The aim is to identify which of 11 crystals of three elements has a maximum zone-centre phonon frequency without LO shift of 513.18 cm⁻¹ within 20.00 cm⁻¹. Candidates are calculated one after another with MACE-MPA-0 in MACE.

The following table lists the mean nearest-neighbour distance of every candidate, as known from earlier calculations.

| candidate | structure | mean nearest-neighbour distance (Å) |
|---|---|---|
| Si3Ge2O10 | Imm2 | 1.6544 |
| Ge3Pb2C | P3m1 | 2.3338 |
| AgAu2Sn | P-6m2 | 2.8196 |
| CrAlNi6 | P4/mmm | 2.4863 |
| ZrV3N4 | Cmmm | 2.0792 |
| HgPb4S5 | I-4m2 | 2.8035 |
| PdPtGe2 | P4mm | 2.5500 |
| GaIn2N3 | P-3m1 | 2.2580 |
| Cd2ReC2 | Imm2 | 2.1653 |
| ScGa2Au | Heusler | 2.8679 |
| VAlC2 | P6_3mc | 1.9140 |

The choice of candidates is guided by earlier results for crystals of three elements, in which a larger mean nearest-neighbour distance mostly goes with a lower maximum zone-centre phonon frequency without LO shift.

The search starts with HgPb4S5, which gives 214.01 cm⁻¹. The last result falls short of the target. A candidate with a smaller mean nearest-neighbour distance is therefore calculated: Ge3Pb2C (2.3338 Å), which yields 450.69 cm⁻¹. A linear estimate from the last two results places the target near a mean nearest-neighbour distance of 2.2098 Å. The closest remaining candidate is Cd2ReC2, at 2.1653 Å, which yields 524.41 cm⁻¹. With this result inside the tolerance, the crystal is identified as the one sought, after three runs.